**Picking a crystal by band gap from crystals of space group P-3m1 that contain oxygen**

Among 11 crystals of space group P-3m1 that contain oxygen, I want the one whose band gap comes to 3.9 eV within 0.2 eV. The band gap is calculated with rev-vdW-DF2 in Quantum ESPRESSO, candidate by candidate.

From earlier calculations I already have the volume per atom of each candidate:

```
candidate  volume per atom (Å³)
Y2Ge2O5                   14.75
Zn3H4O5                    8.54
Ge2As2O5                  13.23
Al2CdSnO6                 11.81
Ge2Sb2O5                  14.81
Ge2Bi2O5                  15.42
Mg3H4O5                    8.45
Cd3H4O5                   10.87
Al2Ge2O5                  11.18
Mg2H2O3                    8.60
Ga2Cd2O5                  11.82
```

In earlier results for crystals of space group P-3m1 that contain oxygen, volumes per atom and band gaps mostly move in opposite directions, a larger volume per atom with a smaller band gap. That guides which candidate I try.

I start with Ge2Bi2O5: 0.0 eV. The result is too low. Next is Mg2H2O3, with a volume per atom of 8.60 Å³, which is smaller. It gives 3.9 eV. Done. Mg2H2O3 reaches 3.9 eV, close enough to 3.9 eV, after two runs.